**Tuning the band gap of Na4B2O5 (C2/c) by biaxial strain in the (100) plane**

The aim of this series is to determine at which biaxial strain in the (100) plane the band gap of Na4B2O5 (C2/c) reaches 3.53 eV, within 0.01 eV. Calculations with PBE in VASP 6.6.1 are used to answer this. It should be noted that results can be obtained only at -1, 0, +1 and +2 %.

The initial run was made at 0 % and produced 3.68 eV. The result lies above the target. Since one run alone does not indicate the direction of change, a further calculation was performed at +1 %. It gave 3.60 eV. On a straight-line estimate through the last two results, the target lies at about +1.9 %. The next run was therefore made at +2 %, the nearest possible setting, and gave 3.53 eV. The result is within the tolerance, so no further runs are required.